### Finding the pressure that gives AlGa2AsP2 (P3m1) the wanted lattice parameter c

Problem: at which pressure does the lattice parameter c of AlGa2AsP2 (P3m1) reach 9.55 Å, to within 0.01 Å? We answer this with AM05 calculations in SIESTA 5.4.2. Keep in mind that calculations are available only at 0, 2, 4 and 6 GPa, so the answer has to be one of these settings.

Starting at 6 GPa, we find 9.41 Å. So far the result is too low. Recall that pressure usually shortens the lattice parameters. Following that, we try 4 GPa next and obtain 9.48 Å. Drawing a straight line through the last two results, we expect the target at about 2.0 GPa. The nearest setting we can use is 2 GPa, and it gives 9.55 Å. This is within the tolerance, so the search stops here.

All runs discussed so far are collected below in the order in which they were made.

<table>
<tr><th>pressure (GPa)</th><th>c (Å)</th></tr>
<tr><td>6</td><td>9.41</td></tr>
<tr><td>4</td><td>9.48</td></tr>
<tr><td>2</td><td>9.55</td></tr>
</table>